At which share of Si replaced by Ru does Si2N2O (Cmc2_1) reach a gap between filled and empty levels of 1.77 eV, within 0.05 eV? We answer that by running mTASK calculations in VASP 6.6.1. The geometries come from an earlier relaxation with HSE06. The runs are limited to 0, 6.25, 12.5 and 25 %, with nothing in between.

We start at 6.25 % and get 1.88 eV. We're over the target. To see which way things go, we try 12.5 %, and that gives 1.76 eV. That's within the tolerance of the target, so we can stop here. For the record, interpolation between the runs puts exactly 1.77 eV at about 11.98 %.